**Screening crystals that contain oxygen by minimum direct gap**

Among 12 crystals that contain oxygen, one with a minimum direct gap of 4.607 eV within 0.200 eV is the goal. We compute the minimum direct gap candidate by candidate with PBE+D3(BJ) in VASP. The structures we use had previously been relaxed with a different method, PBE. For every candidate, the mean atomic mass is available beforehand and appears in the table below.

| candidate | structure | mean atomic mass (u) |
|---|---|---|
| Mg2Zn3O5 | Imm2 | 32 |
| SiO2 | C2 | 20 |
| SnSiO4 | I4_1/amd | 35 |
| SiO2 | rutile | 20 |
| GeSnO4 | P2_1/c | 43 |
| SnSiO4 | Pmn2_1 | 35 |
| SnSO5 | Pnma | 33 |
| MgZnIn4O8 | F-43m | 48 |
| AsPO5 | Cc | 27 |
| SiO2 | Cc | 20 |
| Al3GaO6 | R-3 | 25 |
| RbPH2O4 | P2_1/m | 23 |

The search draws on a trend among crystals that contain oxygen: in earlier results, those with a higher mean atomic mass mostly show a smaller minimum direct gap. We begin with GeSnO4 and obtain 0.763 eV. That is too low, so the next candidate has a lower mean atomic mass: Al3GaO6, at 25 u. It gives 4.695 eV. This crystal fits the target of 4.607 eV, and the search concludes after two runs in total.